I wanted to find the share of Pt replaced by Ni at which Pt4Si3Ge (Pm) has a mean nearest-neighbour distance of 2.311 Å (tolerance 0.006 Å), so I ran SevenNet 0.13.0 with SevenNet-0 at several settings. Any run I do has to be at one of 0, 25, 50, 75 and 100 %, as no other settings are possible.

At 50 %, the first result was 2.406 Å. That is too high, and from one run I couldn't tell which way to go, so I tried 75 % next. It gave 2.348 Å. The last two runs, joined by a straight line, point to about 91 %. I went with 100 %, the closest I could do, which gave 2.312 Å. That falls within the tolerance, so I did not need further runs. It took three runs in all.